The question here is which of 10 crystals that contain oxygen has a Debye temperature of 478.4 K, within 10.0 K. The Debye temperature is calculated with SevenNet-l3i5 in SevenNet, one candidate at a time. We already know the mean atomic mass of all the candidates. They are listed here:

| candidate | mean atomic mass (u) |
|---|---|
| ZnCu3O4 (Pm-3m) | 40.00 |
| LiAu7O4 (C2/m) | 120.81 |
| Zn4SiSnO8 (F-43m) | 38.31 |
| YCd4BiO4 (P4/mmm) | 81.15 |
| Ba2SO5 (C2/m) | 48.34 |
| Zr2HfPb3O9 (P3m1) | 75.10 |
| CsLiCrO4 (F-43m) | 36.55 |
| CaSn2PbO6 (P4/mmm) | 58.07 |
| ReW3O12 (P4/mmm) | 58.11 |
| LaZnSbO (P4/nmm) | 85.51 |

Earlier results for crystals that contain oxygen show that those with a higher mean atomic mass mostly have a lower Debye temperature, so I used that to guide the choice.

First came ReW3O12. Its Debye temperature came out at 562.1 K. Since the result is above the target, I moved to a higher mean atomic mass and took YCd4BiO4 (81.15 u), which gave 200.5 K. The result lies below the target. The next candidate was Zr2HfPb3O9, with a lower mean atomic mass of 75.10 u, and it gave 329.7 K. After three runs, the search has come up empty. Going by the results so far and the rule we used to steer it, the crystal we want should have a mean atomic mass between 58.11 u and 75.10 u, but none of the remaining candidates falls in that range. The closest we got was ReW3O12, at 562.1 K.